### Share of Si replaced by Ge needed for a given lattice parameter c in Si3N4 (P6_3/m)

At what share of Si replaced by Ge is the lattice parameter c of Si3N4 (P6_3/m) equal to 2.911 Å, within 0.010 Å? MACE-MPA-0 calculations in MACE 0.3.16 give the answer. The search is limited to 0, 16.7, 66.7, 83.3 and 100 %, as runs at other settings are not possible.

Starting at 66.7 % gives 3.054 Å. The value is above the target. With one run the direction is unknown, so a second run follows at 100 %. It gives 3.120 Å. That step made things worse. At 0 %, on the opposite side, the result is 2.917 Å. Close enough to the target. Search finished after three runs.

The runs, in the order in which they were carried out, are as follows.

```
share replaced (%)  c (Å)
66.7                3.054
100                 3.120
0                   2.917
```